The task is to find the strain along [010] under uniaxial stress that brings the mean nearest-neighbour distance of CrSBr (Pmmn) to 2.4215 Å, within 0.0010 Å. Each run is a calculation with rVV10 in the unnamed plane-wave code. Only the settings -3, -2, -1 and 0 % are available for the calculations.

Start with a run at 0 %. This gives 2.4518 Å. We have a value that is too high. It is known that stretching a crystal usually moves its atoms apart. That points the search toward -1 %. With -1 % we obtain 2.4487 Å. The direction is correct. The step was too small, so we try -2 %. This gives 2.4352 Å. A linear estimate from the last two runs gives about -3.0 %. The nearest setting we can use is -3 %. There the value is 2.4221 Å. This lies within the tolerance, so we are done.

The table that follows repeats each run described above. The runs are given in the order in which they were made.

| strain (%) | mean nearest-neighbour distance (Å) |
|---|---|
| 0 | 2.4518 |
| -1 | 2.4487 |
| -2 | 2.4352 |
| -3 | 2.4221 |